Selecting among crystals that contain gallium by minimum direct gap

The aim is to find, among 13 crystals that contain gallium, a crystal whose minimum direct gap comes to 0.594 eV within 0.070 eV. The minimum direct gap of one candidate at a time is calculated with PBEsol in VASP.

The following table lists the candidates together with their mean nearest-neighbour distance, which earlier calculations had already provided.

```
candidate          mean nearest-neighbour distance (Å)
AlGaIn2O6 (P-6m2)                                 1.96
GaIn2AsP2 (I-4m2)                                 2.48
AlGaIn3P5 (R3m)                                   2.43
GaIn6P7 (R3m)                                     2.50
Ga2CdO4 (R3m)                                     1.96
Al2Ga3Sb4P (Imm2)                                 2.58
AlGa3SbAs2P (Pm)                                  2.44
YGaN2 (I4_1/amd)                                  2.04
ScGa2InSe6 (R3)                                   2.57
AlGaAsP (Pm)                                      2.39
Lu3GaO6 (R3)                                      2.07
Ga5As4P (Imm2)                                    2.41
AlGaSbP (Pm)                                      2.43
```

Among crystals that contain gallium, earlier results indicate that a larger mean nearest-neighbour distance mostly goes with a smaller minimum direct gap, so the search was steered by the mean nearest-neighbour distance of each candidate.

1. A first calculation, for AlGa3SbAs2P, returns 0.427 eV.
2. Since the value lies below the target, the search moves to a smaller mean nearest-neighbour distance and takes Ga5As4P (2.41 Å), which yields 0.664 eV.

That result matches the target of 0.594 eV, so this crystal is the one that was sought.